Using UPET 0.3.1 with PET-OMat-S, we calculate the Young's modulus of 12 crystals of space group Pm, one at a time, looking for a value of 216.27 GPa within 7.00 GPa.

The table below lists the volume per atom of every candidate, taken from earlier calculations.

| candidate | volume per atom (Å³) |
|---|---|
| AlGa5As5P | 23.252 |
| PtRu3Si3Ge | 14.327 |
| Ti2W2Si3Ge | 15.323 |
| ZrHf3Ti4Si8 | 16.180 |
| ScAlGa2N4 | 12.169 |
| Al5GaSb5P | 28.419 |
| ScNbNi2 | 15.352 |
| Co6NiPd | 11.495 |
| NiCu4AgBi2 | 16.837 |
| NiRu3Si3Ge | 13.657 |
| Ni5Pt2IrSi8 | 13.273 |
| PdPt3Si3Ge | 15.646 |

For crystals of space group Pm, previous calculations suggest that as the volume per atom rises, the Young's modulus tends to fall. We choose the next candidate on that basis.

For AlGa5As5P, the first candidate, the calculated Young's modulus is 99.43 GPa.

This is too low, so the next candidate should have a smaller volume per atom: PtRu3Si3Ge, with 14.327 Å³. It gives 238.36 GPa.

The last two results, joined by a straight line, point to a volume per atom near 15.746 Å³. We therefore try PdPt3Si3Ge (15.646 Å³), the nearest remaining candidate, and obtain 151.93 GPa.

From a straight line through the two most recent results, we need a volume per atom of about 14.664 Å³. Ti2W2Si3Ge, with 15.323 Å³, is the closest of the remaining candidates and gives 189.54 GPa.

Over four runs, no crystal matched. Taking the results and the search rule together, the volume per atom of the crystal sought ought to lie between 14.327 Å³ and 15.323 Å³. No candidate left untried has a value in that range, so the search ends here. The best result was 238.36 GPa, for PtRu3Si3Ge.